Finding the share of Sb replaced by P at which GaIn3Sb4 (Amm2) reaches a wanted transverse speed of sound

This search targets a transverse speed of sound of 2.07 km/s (within 0.04 km/s) for GaIn3Sb4 (Amm2), varying the share of Sb replaced by P. All runs use MACE-MPA-0 in MACE. Runs can be performed at 0, 25, 50, 75 and 100 %, but not at any intermediate setting.

A first run at 25 % gives 1.93 km/s.

The result falls short of the target, and with one point the direction is unclear. At 75 % we obtain 2.37 km/s.

A straight line through the last two runs reaches the target at about 41 %. The nearest available setting, 50 %, gives 2.05 km/s.

This lies within the tolerance, which completes the search.